Setting the density of MgZnHgS3 (P3m1) by way of the biaxial strain in the (0001) plane

The question is at what biaxial strain in the (0001) plane the density of MgZnHgS3 (P3m1) equals 4.601 g/cm³, give or take 0.007 g/cm³. Each run is a MACE-MPA-0 calculation in MACE. The choice is limited to -2.4, -1.6, -0.8 and 0 %. Settings in between can't be run.

Run one is at 0 % and yields 4.552 g/cm³. So far the result is too low. We know that stretching a crystal usually lowers its density. That points to -1.6 %, which gives 4.643 g/cm³. The linear estimate from the last two runs is about -0.86 %. The closest available setting is -0.8 %, and it gives 4.597 g/cm³. Good enough. The search is finished.